This brief records a search for the strain along [0001] under uniaxial stress that brings the maximum zone-centre phonon frequency without LO shift of Al2AsP (P3m1) to 452.50 cm⁻¹, to within 0.70 cm⁻¹, using LDA as implemented in the unnamed plane-wave code. The runs were restricted to 0, +1, +2 and +3 %, and no other settings can be evaluated.

At 0 %, the initial calculation yields 456.86 cm⁻¹. An extreme setting was used for the first run, and the resulting value exceeded the target. The remaining settings all lie on one side of it. Of these, +2 % came next and gave 447.62 cm⁻¹. A linear estimate from the last two results places the target near +0.9 %. At +1 %, the closest setting available, the value is 452.38 cm⁻¹. The target is thereby reached within the tolerance, which ends the search after a total of three runs.